Which of 14 crystals that contain barium has an elastic constant C44 of 37.8 GPa, to within 3.0 GPa? To answer this, candidates are calculated one after another with SevenNet-0 in SevenNet.

Values of the formation energy from earlier calculations are listed below for all candidates.

| candidate | structure | formation energy (eV/atom) |
|---|---|---|
| CsBaH3 | cubic perovskite | -0.38 |
| Ba2IN | R-3m | -1.15 |
| Ba3TaSn2O9 | P4/mmm | -2.49 |
| BaAl2SnO6 | P4/mmm | -2.26 |
| BaGa5 | P6/mmm | -0.33 |
| BaZrO3 | cubic perovskite | -3.27 |
| Ba3Na2Sr3 | R3m | 0.01 |
| Ba3Mg2HgB3O9F3 | R3 | -2.73 |
| BaCaHf2O6 | Fm-3m | -3.35 |
| BaCaSn2O6 | Fm-3m | -2.16 |
| BaSnSO2 | P4/mmm | -1.64 |
| Ba2ZrTaO6 | P4/mmm | -3.08 |
| Ba3P | P6_3/mcm | -0.63 |
| Ba3Ru2O7 | I4/mmm | -1.94 |

Among crystals that contain barium, a higher formation energy has in earlier results mostly gone with a lower elastic constant C44, and the selection is guided accordingly.

Ba2ZrTaO6 is calculated first. Its elastic constant C44 is 63.2 GPa. Since the result is too high, the search moves to a higher formation energy. The candidate BaCaSn2O6, whose formation energy is -2.16 eV/atom, gives 76.1 GPa. The result for BaCaSn2O6 moved away from the target, contrary to the rule of thumb. The formation energy is evidently not the only factor, and the search continues. As the result exceeds the target, the next candidate should have a higher formation energy. Ba3P, at -0.63 eV/atom, is chosen and yields 0.0 GPa. Drawing a straight line through the two most recent results, one expects the target at a formation energy of roughly -1.39 eV/atom. Among those left, Ba2IN (-1.15 eV/atom) is nearest, and its result is 16.3 GPa. According to a linear estimate based on the last two results, the target corresponds to a formation energy of about -1.84 eV/atom. Ba3Ru2O7, at -1.94 eV/atom, is the closest candidate remaining and gives 36.5 GPa. For Ba3Ru2O7 the result is 36.5 GPa, sufficiently close to 37.8 GPa, and the search concludes after five runs.